We are looking for a crystal with a band gap of 2.83 eV, give or take 0.10 eV, among 15 crystals that contain zinc. Each candidate is calculated in turn with mBJ, using VASP. Before these calculations, all structures were relaxed with r2SCAN.

Below, for each candidate, is its mean atomic mass, which is known beforehand.

```
candidate	mean atomic mass (u)
ZnAg2SiS4 (Pc)	55
MgZn4CdTe6 (Cm)	97
Mg2ZnCdO4 (Pm)	36
Zn2BeS3 (R3m)	39
Zn2GePb2O8 (C2/m)	57
ZnCu2SiTe4 (I-42m)	91
ZnAu2SnS4 (I-42m)	88
MgZnMo2O8 (P2)	34
Zn5TeSe4 (I-4m2)	77
MgZn3O4 (Cm)	36
Sc2ZnS4 (spinel)	41
K2Zn6O7 (P4_2/mnm)	39
Ca3ZnSe4 (Pm-3m)	63
Zn3Se2S (Cmc2_1)	64
MgZn2CdO4 (R3m)	41
```

As a guide: in earlier results for crystals that contain zinc, a higher mean atomic mass usually came with a smaller band gap.

1. The calculation for Sc2ZnS4, the first candidate, gives 1.68 eV.
2. The value falls short, so we pick Mg2ZnCdO4, with a lower mean atomic mass of 36 u. Result: 2.86 eV.

That is the one. Two runs in all.